Which of 9 crystals that contain carbon reaches an elastic constant C12 of 156.49 GPa, within 5.00 GPa? To answer this, the elastic constant C12 is computed with MACE-MPA-0 in MACE for one candidate at a time. The table below lists the volume per atom of each candidate, as known from earlier calculations.

```
candidate  structure  volume per atom (Å³)
TaW4C5         P-6m2                10.483
TiCO4          F-43m                16.467
Zr2HfCN2       P-3m1                12.291
Ta2VSiC2        I4mm                13.123
ScFeBC          P4mm                10.795
Rb4AuIrC4      P-3m1                26.955
AlGaMo4C2      P-6m2                13.257
Si14GeC        P-42m                19.083
LaScCO           R3m                15.285
```

Among crystals that contain carbon, earlier results show that those with a larger volume per atom mostly have a lower elastic constant C12. This guides the choice of the next candidate.

1. The first calculation, for Rb4AuIrC4, yields 18.59 GPa.
2. This is too low, so the next candidate should have a smaller volume per atom. The choice is TiCO4, whose volume per atom is 16.467 Å³, and it gives 119.57 GPa.
3. A linear estimate based on the last two results points to a volume per atom of about 12.632 Å³, so Zr2HfCN2, whose volume per atom of 12.291 Å³ is nearest among those left, is calculated next. It gives 158.30 GPa.

With this value the crystal meets the requirement, and no further candidates need to be calculated.